We have 9 bismuth-doped crystals and want one whose change in volume per atom is 1.19 %, give or take 0.10 %. The change in volume per atom is calculated with r2SCAN in VASP, one candidate at a time.

From previous calculations we know the distance to the site's neighbours for every candidate. Here they are:

| candidate | crystal structure | defect | mean distance to neighbours (Å) |
|---|---|---|---|
| SnSb | rock salt | Bi-doped, cell of 32 atoms | 3.13 |
| Si4Ge3Sn2C3 | P3m1 | Bi-doped, cell of 36 atoms | 2.42 |
| W | bcc | Bi-doped, cell of 32 atoms | 2.84 |
| Ti2AlN | P6_3/mmc | Bi-doped, cell of 32 atoms | 2.69 |
| Ga4SnSb2Te | I-42m | Bi-doped, cell of 32 atoms | 2.74 |
| Si3Sn2C | P3m1 | Bi-doped, cell of 24 atoms | 2.87 |
| BaAg2SnS4 | I222 | Bi-doped, cell of 32 atoms | 2.67 |
| Ga3AlAs4 | P3m1 | Bi-doped, cell of 32 atoms | 2.63 |
| VO2 | Pnma | Bi-doped, cell of 24 atoms | 2.34 |

In earlier results for bismuth-doped crystals, those with a larger distance to the site's neighbours have tended to show a smaller change in volume per atom, and we use that to choose the next candidate.

1. The search opens with Bi-doped Ti2AlN. Its change in volume per atom is 3.97 %.
2. Too high. Going to a larger distance to the site's neighbours, we tried Bi-doped Si3Sn2C (2.87 Å) and got 1.23 %.

So this is the crystal we were looking for, and the search ends after two runs.